Which of 11 crystals that contain tantalum has a degree of spin polarisation near the Fermi level of 59.6 %, within 1.0 %? We compute the degree of spin polarisation near the Fermi level one candidate at a time with PBE+D3(BJ) in GPAW.

Listed below is the mean atomic mass of each candidate, already known:

```json
[
  {"candidate": "HfTaVTe6", "structure": "P3m1", "mean atomic mass (u)": 130.7},
  {"candidate": "TaVSnS6", "structure": "P312", "mean atomic mass (u)": 60.3},
  {"candidate": "TaVTe4", "structure": "P2/m", "mean atomic mass (u)": 123.7},
  {"candidate": "HfTaVS6", "structure": "P3m1", "mean atomic mass (u)": 67.0},
  {"candidate": "TaReSe4", "structure": "P-6m2", "mean atomic mass (u)": 113.8},
  {"candidate": "TaMnS4", "structure": "P-6m2", "mean atomic mass (u)": 60.7},
  {"candidate": "TaReTeSe3", "structure": "P3m1", "mean atomic mass (u)": 121.9},
  {"candidate": "HfTaVSe6", "structure": "R3", "mean atomic mass (u)": 98.2},
  {"candidate": "TaFeP2Cl2", "structure": "P-6m2", "mean atomic mass (u)": 61.6},
  {"candidate": "TaFeS4", "structure": "P3m1", "mean atomic mass (u)": 60.8},
  {"candidate": "TaReSe2S2", "structure": "P-6m2", "mean atomic mass (u)": 98.2}
]
```

Earlier results for crystals that contain tantalum show that those with a higher mean atomic mass mostly have a lower degree of spin polarisation near the Fermi level, which guides the choice.

For HfTaVS6, the first candidate, the result is 38.5 %. Too low. Next is TaVSnS6, with the lower mean atomic mass of 60.3 u, giving 59.2 %. That matches 59.6 % within tolerance, and this crystal is the one looked for, found after two runs.